Picking one of the crystals of space group I4/mcm by its mean nearest-neighbour distance

Task: among 10 crystals of space group I4/mcm, locate one whose mean nearest-neighbour distance lies within 0.0300 Å of 2.5508 Å. Each candidate gets its own PBE calculation in CP2K.

Each candidate comes with a known mean atomic mass, as follows:

\begin{tabular}{lr}
\hline
candidate & mean atomic mass (u) \\
\hline
Hf2Ge & 143.2 \\
PbS2 & 90.4 \\
CsPbF3 & 79.4 \\
MgTiO3 & 24.0 \\
Zr2Si & 70.2 \\
Ta5Ge3 & 140.3 \\
SrTaNO2 & 62.9 \\
InP & 72.9 \\
YGaO3 & 41.3 \\
SrSnO3 & 50.9 \\
\hline
\end{tabular}

Earlier results for crystals of space group I4/mcm show that those with a higher mean atomic mass mostly have a larger mean nearest-neighbour distance. This guides the choice of candidates.

Zr2Si goes first, with a mean nearest-neighbour distance of 2.7695 Å. The result lies above the target. Next is YGaO3, whose mean atomic mass is lower (41.3 u), and it yields 2.0404 Å. A straight line through the last two results puts the target at a mean atomic mass of about 61.5 u. Of the candidates left, SrTaNO2 comes nearest (62.9 u) and gives 2.1567 Å. The search stops here after three runs. The results so far and the search rule put the wanted mean atomic mass between 62.9 u and 70.2 u, but none of the untried candidates falls in that range. The closest result is 2.7695 Å for Zr2Si.